Screening of crystals that contain germanium for longitudinal speed of sound

Which of 10 crystals that contain germanium has a longitudinal speed of sound of 2.956 km/s, within 0.070 km/s? To answer this, the longitudinal speed of sound is calculated for one candidate at a time with PET-MAD-S 1.6 in UPET.

Earlier calculations give the volume per atom of each candidate, as listed below.

| candidate | structure | volume per atom (Å³) |
|---|---|---|
| GeSn2C | R3m | 21.9 |
| SrAl3Ge3Pb2H3 | R3 | 19.9 |
| GeSn | P-3m1 | 29.5 |
| Ge2SeS | R-3m | 21.2 |
| BeGeAs2 | P3m1 | 20.1 |
| Si7Ge2Sn7 | P3m1 | 26.6 |
| HfTiSiGe | Pm | 16.5 |
| SiGe4SnPb2 | Amm2 | 28.4 |
| CdGeB4 | Pmmm | 10.9 |
| GeSnPb2 | P3m1 | 35.3 |

For crystals that contain germanium, earlier results indicate that the longitudinal speed of sound is mostly lower where the volume per atom is larger. This trend guides the choice.

First in line is GeSn2C. Its calculated longitudinal speed of sound is 4.408 km/s. Too high a result leads to GeSn, a candidate with a larger volume per atom (29.5 Å³). The calculation gives 3.758 km/s. Since the result exceeds the target, the next candidate is GeSnPb2, with a larger volume per atom of 35.3 Å³. Its result is 2.930 km/s. The result matches the target of 2.956 km/s within the tolerance, so this is the crystal that was looked for.